### Search among crystals of space group P3m1 for a given transverse speed of sound

This search goes through 12 crystals of space group P3m1, one at a time, until one shows a transverse speed of sound of 2.38 km/s within 0.10 km/s. Method: r2SCAN in the unnamed code. Each candidate and its mean nearest-neighbour distance, computed earlier:

| candidate | mean nearest-neighbour distance (Å) |
|---|---|
| SiSnC2 | 1.9537 |
| NbMoN | 2.1313 |
| TiNbCN | 2.1993 |
| Zn2CdHgS4 | 2.4043 |
| AlCuAg | 2.6104 |
| TiSiC2 | 1.9343 |
| Zn3TeS2 | 2.3777 |
| Y3Sc2InSb6 | 3.0141 |
| V2WCN2 | 2.0967 |
| Zn3TeSeS | 2.4412 |
| HfNbN | 2.2193 |
| Al3As2P | 2.4133 |

The choice follows earlier results for crystals of space group P3m1: those with a larger mean nearest-neighbour distance mostly have a lower transverse speed of sound. The search begins with TiNbCN, whose transverse speed of sound is 5.06 km/s. The value lies above the target. A larger mean nearest-neighbour distance is called for, and Y3Sc2InSb6, at 3.0141 Å, gives 2.28 km/s. The search ends here, with this crystal as the answer.